## Search among crystals of four elements for a target volume per atom

Objective: identify which of 11 crystals of four elements has a volume per atom of 23.837 Å³, within 0.600 Å³. The volume per atom is calculated for one candidate at a time with PBE in Quantum ESPRESSO 7.5.

For guidance, the previously known mean atomic mass of each candidate is listed.

```
candidate   structure  mean atomic mass (u)
Hf2TiMoSi4       Pmmm                    77
Sr2ZrSnO6      P4/mbm                    48
CaOsSeO2       P4/mmm                    68
Cu4SiCO6           C2                    33
W3MoSi7Ge        I4mm                    76
Mg3Cd3Se5S       P3m1                    70
Ru2Mo2As3C       P3m1                    79
TiVW2O10         Pmm2                    45
CdHgPCl          P3m1                    95
Al3CoNiIr        P4mm                    65
Cd3Sn2PbS6         Pm                    81
```

Among crystals of four elements, a higher mean atomic mass has mostly gone with a larger volume per atom in earlier results. The next candidate is chosen on this basis.

For TiVW2O10, the first crystal calculated, the volume per atom comes out as 12.282 Å³. Since the value falls short of the target, the search moves to a higher mean atomic mass. Hf2TiMoSi4, at 77 u, gives 16.041 Å³. Below target. Selecting a higher mean atomic mass: CdHgPCl, mean atomic mass 95 u, result 29.610 Å³. Joining the last two results by a straight line gives a mean atomic mass of about 87 u for the target. The closest candidate left is Cd3Sn2PbS6, at 81 u, which yields 23.518 Å³. The result agrees with the target of 23.837 Å³ within the tolerance. This crystal is therefore the one sought, found after four runs.